From a set of 9 crystals of space group P-4m2, a crystal with a minimum direct gap of 1.8 eV, within 0.2 eV, is to be found by successive r2SCAN calculations with the unnamed plane-wave code. Below, the candidates are given with the formation energy known from earlier calculations.

```
candidate   formation energy (eV/atom)
ZrTiCo2As2                     -0.8738
AlGaIn2Sb4                     -0.2267
ZrSi3O8                        -3.0612
ZrGeO4                         -2.4855
GaInAs2                        -0.4014
TiSi3O8                        -3.0304
TiSiC2                         -0.1926
HfSi3O8                        -3.0785
Cd4Te3Se                       -0.6066
```

In previous results for crystals of space group P-4m2, the formation energy and the minimum direct gap tend to move in opposite directions, so a higher formation energy is taken to indicate a smaller minimum direct gap when candidates are selected.

The first candidate, Cd4Te3Se, yields a minimum direct gap of 1.0 eV.

As the result is too low, ZrTiCo2As2 is calculated next, its formation energy of -0.8738 eV/atom being lower. It yields 1.5 eV.

Since this result is too low, a crystal with a lower formation energy is selected next: ZrGeO4, with -2.4855 eV/atom, which gives 1.8 eV.

This result is within the tolerance, so this crystal was identified as the one sought.